Which of the crystals of space group P6_3/mmc comes closest to a target mean nearest-neighbour distance?

We look for a crystal with a mean nearest-neighbour distance of 2.6314 Å, give or take 0.0300 Å, among 8 crystals of space group P6_3/mmc. The calculations use PBE+D4 in CP2K and are done for one candidate at a time.

We already know the mean atomic mass of all candidates:

```
candidate,mean atomic mass (u)
LiGaO2,27.2
GaAgO2,52.4
AlAu2,140.3
SrO,51.8
AgAu2,167.3
Ba3BiP,130.4
CdTe,120.0
GaInO2,54.1
```

For crystals of space group P6_3/mmc, earlier results suggest that the mean nearest-neighbour distance tends to be larger when the mean atomic mass is higher. We let this guide the search. For the first candidate, Ba3BiP, we obtain a mean nearest-neighbour distance of 3.2295 Å. The result is above the target. The next candidate should have a lower mean atomic mass, so we take GaInO2 (54.1 u) and obtain 2.0846 Å. Too low. We therefore choose CdTe, whose mean atomic mass is higher (120.0 u), and find 2.8396 Å. The last step is to compare the remaining candidates with the range the search now calls for. By the search rule and the results so far, a mean atomic mass between 54.1 u and 120.0 u is needed to reach 2.6314 Å. None of the untried candidates has one. With three runs made in total, the search ends, and the closest result belongs to CdTe, with 2.8396 Å.